### A target band gap among crystals of space group P2_13

Among 13 crystals of space group P2_13, we look for one with a band gap of 2.361 eV, to within 0.200 eV. Each candidate is calculated in turn with PBE, using Quantum ESPRESSO. For the structures themselves we relied on a previous relaxation with PBEsol. The following table shows the mean atomic mass, which is known for every candidate.

```
candidate	mean atomic mass (u)
MnGe	64
RuSi	65
NaBrO3	30
NaIO3	40
NiSi	43
PdTeSe	104
SnSO	56
SiO2	20
ZrSO	46
OsSi	109
MnPb	131
PdGe	90
NiGe	66
```

We are guided by earlier results for crystals of space group P2_13, in which those with a higher mean atomic mass mostly show a smaller band gap.

We start with RuSi, which gives 0.234 eV.

We are below the target, so we move to a lower mean atomic mass and take NaBrO3 (30 u). The result is 4.508 eV.

The straight line through the two most recent results meets the target at a mean atomic mass near 48 u. So ZrSO is next, at 46 u, and it gives 2.453 eV.

This crystal satisfies the requirement, and we can stop after three runs.